Which of 13 crystals that contain aluminium has a Drude plasma energy of 4.925 eV, within 0.100 eV? We calculate the Drude plasma energy of one candidate at a time with PBEsol in VASP.

From earlier calculations, the Fermi velocity of each candidate is known. The values are as follows.

| candidate | mean Fermi velocity (×10⁵ m/s) |
|---|---|
| AlWAsC (P3m1) | 6.569 |
| LaAlSi (P-6m2) | 4.145 |
| AlCoAg2 (P3m1) | 3.886 |
| AlWC2 (P-6m2) | 7.897 |
| Al2AsP (R-3m) | 7.213 |
| Al2CuAg (P3m1) | 8.647 |
| NbAlN2 (P3m1) | 3.098 |
| Al2RhMo (P4/mmm) | 5.727 |
| TaAlCoIr (P4mm) | 4.472 |
| AlNiPt (I4mm) | 5.211 |
| TiAlIrW (F-43m) | 3.230 |
| AlCo2Ag (Heusler) | 2.116 |
| TiAlCuRh (P4mm) | 3.183 |

In earlier results for crystals that contain aluminium, candidates whose Fermi velocity is higher mostly have a Drude plasma energy that is higher. This guides which one the search tries.

AlCoAg2 goes first, with a Drude plasma energy of 5.375 eV. Since the value lies above the target, we choose TiAlIrW for its lower Fermi velocity, 3.230 ×10⁵ m/s. Its result is 4.911 eV. This crystal fits the target, and the search finishes after two runs.